The question addressed was which of 12 films with (11-20) faces would have an ionisation energy of 4.5 eV with a tolerance of 0.1 eV. Calculations with PBEsol in the unnamed code were performed on one candidate at a time.

Earlier calculations had already provided the band gap for each candidate, as shown below.

```
candidate          crystal structure             film  band gap (eV)
Al3InN4(11-20)                  P3m1            4.8 Å           1.14
SnC(11-20)                  wurtzite  5.3 Å, H-capped           2.92
CuAgI2(11-20)                   P3m1            8.6 Å           1.55
CaSnO3(11-20)                    R-3            8.3 Å           2.15
GeSn5C4(11-20)                   R3m            7.5 Å           0.41
CdPb3Te4(11-20)                 R-3m           11.2 Å           0.63
ZnCd2HgO4(11-20)                P3m1            6.9 Å           0.79
Mg2Zn2CdS5(11-20)                R3m            3.9 Å           2.57
AlInSbAs(11-20)                 P3m1            8.6 Å           1.17
Cd5SeS4(11-20)                   R3m            8.3 Å           1.59
Ga3AlAs4(11-20)                  R3m           10.0 Å           0.66
ZnSiSb2(11-20)                   R3m            4.3 Å           0.70
```

Earlier results for films with (11-20) faces showed that those with a larger band gap mostly had a higher ionisation energy, and this guided the choice of candidates.

The first candidate was CuAgI2(11-20), whose ionisation energy came out as 5.0 eV.

To lower the result, a candidate with a smaller band gap was selected, namely ZnSiSb2(11-20) (0.70 eV). It gave 5.1 eV.

For ZnSiSb2(11-20), the result moved in the wrong direction, so the band gap alone did not determine the outcome. Being too high, the result led to the choice of GeSn5C4(11-20), a crystal with a smaller band gap of 0.41 eV, which yielded 4.6 eV.

The value agreed with the target of 4.5 eV, so this crystal was taken as the one sought.